Runs with PBEsol in VASP 6.6.1 are used to find the pressure that brings the lattice parameter c of AlGa2InO6 (R3) to 13.47 Å, within 0.01 Å. Calculations are available only at 0, 2, 4 and 6 GPa.

A first run at 0 GPa yields 13.59 Å. The value so far is too high. Since pressure usually shortens the lattice parameters, the next setting is 4 GPa, which gives 13.47 Å. That is close enough to 13.47 Å. The search needed two runs in all.